### Finding the pressure that gives YCoIr4 (Cmmm) the wanted lattice parameter a

At which pressure does the lattice parameter a of YCoIr4 (Cmmm) reach 5.3277 Å, within 0.0040 Å? To answer this, we ran PET-OMat-S calculations in UPET. Keep in mind that results exist only at 0, 2.5, 5 and 10 GPa.

Starting at 0 GPa, we get 5.3533 Å. The value so far is too high. Since pressure usually shortens the lattice parameters, the next setting to try is 5 GPa, which gives 5.3069 Å. Drawing a straight line through the last two results puts the target near 2.8 GPa. The nearest setting we can use is 2.5 GPa, with a result of 5.3294 Å. That counts as a match for the target, and the search ends here after three runs.

Here are all the runs described above, in the order they were made.

```
pressure (GPa),a (Å)
0,5.3533
5,5.3069
2.5,5.3294
```